To find the strain along [010] under uniaxial stress for which the density of Ta2W3Si5Ge5 (Cm) equals 11.07 g/cm³ within 0.01 g/cm³, we run a series of PET-OMAD-S calculations in UPET 0.3.1. Runs are only possible at the following settings: -3.6, -2.4, -1.2 and 0 %.

Our first run is at 0 % and gives 10.80 g/cm³. It is well established that stretching a crystal usually lowers its density. With the current value too low, the sensible next choice is -1.2 %, and it yields 10.89 g/cm³. From a linear estimate based on the last two runs, the target lies at about -3.6 %. Running at -3.6 %, the nearest available setting, yields 11.06 g/cm³. With the result inside the tolerance around the target of 11.07 g/cm³, the search is complete.